This section looks for a band gap of 1.454 eV, within 0.200 eV, among 11 crystals of three elements. We compute the band gap of each candidate separately, with SCAN in GPAW. The crystal structures had been relaxed with PBEsol before these calculations.

The known mean atomic mass of the candidates is as follows.

| candidate | mean atomic mass (u) |
|---|---|
| GaIn3N4 (P-4m2) | 58.78 |
| Cd2SeS (R3m) | 83.96 |
| Si3GeO8 (P-4) | 23.74 |
| YScO3 (P3m1) | 36.37 |
| Cd2SeS (P4/mmm) | 83.96 |
| AlBP2 (P-4m2) | 24.93 |
| VCoSn (half-Heusler) | 76.19 |
| MgZnO2 (P3m1) | 30.42 |
| Mg3ZnSe4 (Pm-3m) | 56.77 |
| GaAlN2 (I-42d) | 31.18 |
| GaInN2 (P-4m2) | 53.14 |

Earlier results for crystals of three elements show that those with a higher mean atomic mass mostly have a smaller band gap. This guides the choice of candidate.

For GaIn3N4, the first candidate, the band gap is 0.145 eV. Too low. The next candidate should have a lower mean atomic mass. YScO3, at 36.37 u, gives 4.175 eV. The last two results define a straight line. It meets the target at a mean atomic mass of about 51.50 u. GaInN2, at 53.14 u, is nearest among those left. It yields 0.638 eV. No crystal was found. The window for the mean atomic mass was 36.37 u to 53.14 u. This window follows from the data and from the rule behind the search. None of the untried candidates falls inside it. The closest result was 0.638 eV, for GaInN2.